The aim was to find the strain along [100] under uniaxial stress at which the Fermi velocity of CoB (Cmcm) reached 3.06 ×10⁵ m/s, within 0.01 ×10⁵ m/s. This was determined by calculations with PBEsol in FLEUR MaX-R8.1. These calculations were performed on structures relaxed in advance with PBE. Runs were possible only at the following settings: -1.2, 0, +1.2 and +2.4 %.

The initial setting was 0 %, for which 3.20 ×10⁵ m/s was obtained. The value was above the target. To establish the direction of change, a second run was made at −1.2 %, and it gave 3.26 ×10⁵ m/s.

Drawing a straight line through the two most recent results gave an estimate of about +2.8 %. At +2.4 %, the nearest setting available, the value was 3.07 ×10⁵ m/s. This value satisfied the tolerance set for the target, and the search finished after three runs in total.